## Density screening across crystals that contain vanadium

This section searches 13 crystals that contain vanadium for one with a density of 11.26 g/cm³ to within 0.30 g/cm³, calculating the density of each candidate in turn with LDA in SIESTA 5.4.2. Known mean atomic mass of the candidates:

| candidate | structure | mean atomic mass (u) |
|---|---|---|
| TaVH2S6 | R3 | 42.6 |
| HfV2WSi4 | Pm | 72.1 |
| Na4VO4 | I-4 | 23.0 |
| TaVN2 | P-3m1 | 65.0 |
| VWO5 | Amm2 | 45.0 |
| V3W5 | Im-3m | 134.0 |
| Hf3VO8 | C222 | 59.5 |
| NbVCO | R3m | 43.0 |
| VInP2Br2 | P-6m2 | 64.6 |
| V3Ir | Pm-3n | 86.3 |
| ZrTi3V2N6 | Pmm2 | 35.1 |
| VPbO2 | R-3m | 72.5 |
| VTlC2 | R3m | 69.8 |

For crystals that contain vanadium, earlier results indicate that the density is mostly higher when the mean atomic mass is higher. This is used to select candidates. Starting with V3W5 gives 15.52 g/cm³. Since the result exceeds the target, the search turns to V3Ir, whose mean atomic mass is lower, at 86.3 u. Its result is 11.08 g/cm³. This crystal satisfies the tolerance for the target value 11.26 g/cm³, which ends the search after two runs.